## Screening crystals that contain niobium for a specified density of states near the Fermi level

One candidate at a time, the density of states near the Fermi level of 13 crystals that contain niobium is calculated with rev-vdW-DF2 in VASP 6.6.1 until one comes to 0.383 states/eV per atom, within 0.050 states/eV per atom. Geometries were taken from a prior relaxation with r2SCAN.

Each candidate's mean atomic mass is available in advance, as listed here.

\begin{tabular}{lrr}
\hline
candidate & structure & mean atomic mass (u) \\
\hline
TiNbSiGe & Cmm2 & 60.4 \\
Nb2W3 & Fmmm & 147.5 \\
NbAg3 & Cu3Au type & 104.1 \\
TiNb2CN2 & I4/mmm & 45.6 \\
NbN & NiAs type & 53.5 \\
Nb2SiC & Pmmn & 56.5 \\
NbAl3 & I4/mmm & 43.5 \\
NbAlRu2 & Heusler & 80.5 \\
NbMo & Cmmm & 94.4 \\
Nb3Co3Si2GeSn & Pm & 70.3 \\
TiNbSi2Ge2 & C2 & 57.0 \\
Nb2VNi & Ama2 & 73.9 \\
Nb3Ge & Pm-3n & 87.8 \\
\hline
\end{tabular}

Trend from earlier results, limited to crystals that contain niobium: higher mean atomic mass, mostly higher density of states near the Fermi level. Candidates are picked accordingly. The search starts with NbMo, which gives 0.668 states/eV per atom. The value is above the target, so Nb2VNi comes next. Its mean atomic mass, 73.9 u, is lower, and its result is 1.372 states/eV per atom. The result for Nb2VNi lies further from the target, although the mean atomic mass suggested otherwise. The search continues with this in mind. Since the value is above the target, a candidate with a lower mean atomic mass follows: TiNb2CN2, at 45.6 u. Result: 0.357 states/eV per atom. This is the crystal that was looked for, after three runs.